Search over strain along [110] under uniaxial stress for Co4Ni5Mo3 (P4/mmm). Target density: 10.03 g/cm³ within 0.01 g/cm³. Each run is a PBEsol calculation in VASP 6.6.1. The choice is limited to -2.25, -1.5, -0.75 and 0 %. Runs at other settings are not possible.

The first run is at 0 %. It gives 9.98 g/cm³. Stretching a crystal usually lowers its density. The value so far is too low. So -1.5 % is tried next. It gives 10.03 g/cm³. The target was 10.03 g/cm³. This result is within the tolerance. No further runs are needed.